Selection from crystals that contain hafnium by volume per atom

From 12 crystals that contain hafnium, a crystal with a volume per atom of 16.706 Å³, within 0.200 Å³, is to be found. Candidates are calculated singly with PET-OMat-S in UPET 0.3.1. The following table gives the mean atomic mass of each candidate, known in advance.

```
candidate    structure  mean atomic mass (u)
HfSi2             Fddd                    78
ZrHfNi2Si4          Pm                    62
ZrHfN2            Pmmn                    74
Hf4Ti3IrSi8         Pm                    80
Zr2HfSnO8         Pmm2                    51
CaHfMoO6          P312                    46
HfCo2WSi2       Pmc2_1                    89
Ba2HfS4         I4/mmm                    83
HfNbO4         P-42_1m                    56
BaSrHfSnO6       F-43m                    62
La2HfPbO6          R-3                    76
Hf2NiRu           Immm                   129
```

In choosing among the candidates, use is made of the observation that, for crystals that contain hafnium, a higher mean atomic mass mostly goes with a larger volume per atom. For ZrHfN2, the first candidate, the volume per atom comes out as 11.939 Å³. This is too low, so a crystal with a higher mean atomic mass is taken next: HfCo2WSi2, with 89 u. It gives 13.441 Å³. A straight line through the last two results puts the target at a mean atomic mass of about 122 u. Hf2NiRu comes nearest among those left (129 u) and gives 16.601 Å³. This crystal is therefore the one that was sought, and the search ends.